We want to find, among 12 crystals of three elements, one with an effective electron mass of 0.285 mₑ (within 0.020 mₑ). Each candidate is calculated in turn using PBEsol in VASP.

Here is the band gap for each candidate, taken from earlier calculations:

```
candidate,band gap (eV)
NaAsSe2 (R3m),0.484
Sc7GaN8 (P-6m2),0.725
MgCr2O4 (I4_1/amd),1.373
Al3NO3 (R-3m),4.115
Mg3ZnF8 (Cmmm),5.423
GeSnS4 (P222_1),2.055
Au4BrN (P-43m),1.012
Ga3In5Se8 (C2),0.370
Al4InN5 (Immm),3.050
AlIn3S6 (R3),0.933
Mg6AsP3 (R-3m),0.469
ZrZnO3 (I4/mcm),0.607
```

To choose the next candidate, it helps that for crystals of three elements a larger band gap has mostly gone with a larger effective electron mass in earlier results. For the first calculation I took Sc7GaN8. The result is 0.484 mₑ. Too high, so the next choice is Ga3In5Se8, whose band gap is smaller at 0.370 eV. The result is 0.291 mₑ. With this result the crystal counts as a match for 0.285 mₑ, and no further candidates need to be checked.